Task: tune the strain along [001] under uniaxial stress until ZrNbO4 (P4/mmm) has a mean nearest-neighbour distance of 2.1461 Å, within 0.0005 Å. All runs are LDA in SIESTA. The available settings are limited to 0, +0.8, +1.6 and +2.4 %, and the answer must be sought among these.

Starting point +0.8 %, result 2.1494 Å. With the value too high and knowing that stretching a crystal usually moves its atoms apart, we step over to 0 %. That run gives 2.1463 Å. That is within the tolerance, so the search stops here after two runs.